The question here is at which pressure the volume per atom of LaNbO4 (I4_1/a) reaches 13.12 Å³, within 0.05 Å³. Calculations with PET-MAD-S 1.6 in UPET 0.3.1 are used to answer it. Calculations are available only at the following settings: 0, 3, 6 and 9 GPa.

The first run, at 0 GPa, gives 14.13 Å³. With the result too high, we can rely on a simple physical fact: pressure lowers the volume per atom. The setting that this suggests next is 3 GPa, and it gives 13.75 Å³. A linear estimate from the last two points puts the target near 8.0 GPa, so we run at 9 GPa, the closest setting, and obtain 13.09 Å³. The result lies within the tolerance of the target value, so no further runs are needed.